The question is which of 11 crystals of space group Amm2 reaches a bulk modulus of 203.66 GPa, with a tolerance of 6.00 GPa. Candidates are calculated individually with PET-MAD-S 1.6 in UPET 0.3.1. Earlier calculations give the mean nearest-neighbour distance for every candidate, as shown in the following table.

```
candidate    mean nearest-neighbour distance (Å)
SrCa3Zn2As4                               2.5524
PdPtGe                                    2.5198
Al3SiB5                                   1.9494
YScInN3                                   2.1766
Nb6Si2CN3                                 2.2971
La2Mg3Cd5                                 2.8991
W2Si3Ge                                   2.6041
BaSrSi12                                  2.5074
GePb4C3                                   2.3702
Y2GaIn2As                                 2.9268
IrMoO5                                    1.8761
```

The candidates are crystals of space group Amm2. For such crystals of space group Amm2, earlier results link a larger mean nearest-neighbour distance with a lower bulk modulus in most cases. The choice relies on this link. The first calculation, for Al3SiB5, yields a bulk modulus of 161.41 GPa. To bring the value up, IrMoO5 is calculated next, with a smaller mean nearest-neighbour distance of 1.8761 Å. It yields 205.43 GPa. This crystal meets the target, which ends the search.